**The band gap as a criterion for choosing among crystals that contain indium**

We seek, among 9 crystals that contain indium, a crystal whose band gap is 0.400 eV, to within 0.020 eV. Candidates are calculated one after another with PBEsol in Quantum ESPRESSO. Previous calculations supply the formation energy for all candidates. They are listed below.

```
candidate         formation energy (eV/atom)
Ga3In5Sb5P3 (Pm)                      −0.093
Ga3InN4 (Pm-3m)                       −0.008
Al2GaInS6 (Pm)                        −0.802
AlIn6As3P4 (R3m)                      −0.229
AlIn4As3P2 (Cm)                       −0.248
In2AgF3 (P-3m1)                       −1.288
GaInBiSb (R3m)                         0.014
Y2Mg3In3 (P-6m2)                      −0.049
GaInN2 (Pmn2_1)                       −0.281
```

Among crystals that contain indium, a higher formation energy has in earlier results mostly gone together with a smaller band gap. The search draws on this tendency. Starting with GaInBiSb, we obtain 0.000 eV. Since the value is too low, the next candidate should have a lower formation energy. For GaInN2 (−0.281 eV/atom), the result is 0.409 eV. This value is close enough to the target of 0.400 eV. The search among the crystals ends here.